This entry records a search among 14 crystals that contain bismuth for one with a minimum direct gap of 1.030 eV, to within 0.090 eV. Candidates are calculated one after another using PBEsol+D3(BJ) in GPAW. The crystal structures were relaxed beforehand with PBEsol.

The candidates and their known values of the mean atomic mass are listed below.

```
candidate          mean atomic mass (u)
CaMg2Bi2 (P-3m1)                  101.3
KBiS2 (R-3m)                       78.0
CaMg2BiAs (P3m1)                   74.5
AgBiS2 (R-3m)                      95.2
NaLaMg4Bi4 (P2/m)                 109.5
AlHgBiTe4 (I-4)                   135.3
AlBiO4 (I-4)                       50.0
Ag3BiO3 (R3c)                      82.9
AlBiO4 (P3_221)                    50.0
AlBiO3 (R3m)                       56.8
RbBiS2 (R-3m)                      89.6
BiSbTe2Se2 (Cm)                   124.0
Cs3Bi2Cl9 (P321)                   81.1
Ba4Bi2O (I4/mmm)                  140.5
```

Previous results for crystals that contain bismuth point to an opposing tendency, namely that a higher mean atomic mass mostly accompanies a smaller minimum direct gap. This informs the choice.

Starting with KBiS2, the result was 1.679 eV.

Too high. Following the rule of thumb, AgBiS2 was chosen next for its higher mean atomic mass of 95.2 u, and it gave 1.068 eV.

This identifies the crystal in question, and no further candidates were examined.